# Tuning the band gap of AlAgSe2 (I-42d) by share of Se replaced by S

The goal is a band gap of 1.82 eV for AlAgSe2 (I-42d), within 0.04 eV. We vary the share of Se replaced by S and calculate with LDA in CP2K 2026.2. Calculations are available only at 0, 25, 50, 75 and 100 %.

At 25 %, the result is 1.29 eV. The value lies below the target. A second run, at 0 %, gives 1.05 eV and shows the direction. A straight line through the last two runs reaches the target at about 80 %. The nearest available setting is 75 %. It gives 1.59 eV. The value moved the right way but not far enough. Going on to 100 % gives 1.79 eV. The target is reached within the tolerance. In total, four runs were made.